We screen 14 point defects in crystals that contain sulfur for a change in volume per atom of 3.100 %, allowing 0.200 %, with sequential rev-vdW-DF2 calculations in VASP 6.6.1. Earlier calculations give the following values of distance to the site's neighbours for the candidates.

| candidate | crystal structure | defect | mean distance to neighbours (Å) |
|---|---|---|---|
| Ta2CuS4 | P3m1 | Br-doped, cell of 28 atoms | 2.316 |
| GaS | R-3m | 12.5% C | 1.994 |
| TiPtS4 | P-3m1 | In-doped, cell of 24 atoms | 2.595 |
| Ga3InSe3S | P3m1 | Sn-doped, cell of 32 atoms | 2.694 |
| W2TeSe2S | P3m1 | 25% Br | 2.729 |
| ZrSn3S8 | C2/m | 12.5% Sb | 2.902 |
| GeS | Pnma | 25% Br, +1.2% biaxial strain in the (100) plane | 2.861 |
| Ge2SeS | Pmn2_1 | Ga-doped, cell of 32 atoms | 2.480 |
| ZrSnSeS3 | P3m1 | I-doped, cell of 24 atoms | 2.964 |
| WMo3Te4S4 | Pm | Ta-doped, cell of 24 atoms | 2.611 |
| Bi2S3 | R-3m | 8.33% Sb | 3.022 |
| W4SeS7 | P3m1 | Cl-doped, cell of 36 atoms | 2.541 |
| NbSeS | P-3m1 | W-doped, cell of 24 atoms | 2.499 |
| GeSnSeS | Pm | 12.5% Bi | 2.788 |

The choice follows a trend from earlier results: among point defects in crystals that contain sulfur, a larger distance to the site's neighbours mostly comes with a larger change in volume per atom.

The first candidate is In-doped TiPtS4, whose change in volume per atom comes out at -0.138 %. The value falls short of the target. We therefore choose ZrSn3S8 with 12.5% Sb, whose distance to the site's neighbours is larger at 2.902 Å, and obtain 7.509 %. A linear estimate from the last two results places the target near a distance to the site's neighbours of 2.725 Å. The nearest remaining candidate, W2TeSe2S with 25% Br with 2.729 Å, yields 1.186 %. From a straight line through the two most recent results, the target corresponds to a distance to the site's neighbours of about 2.781 Å. The closest remaining crystal is GeSnSeS with 12.5% Bi (2.788 Å), with a result of 0.799 %. With GeSnSeS with 12.5% Bi, the value moves the wrong way, which shows that factors besides the distance to the site's neighbours matter. We proceed with further candidates. A larger distance to the site's neighbours should raise the result, so we calculate GeS with 25% Br, with 2.861 Å, and find 3.235 %. This makes it the crystal sought, and the search stops here.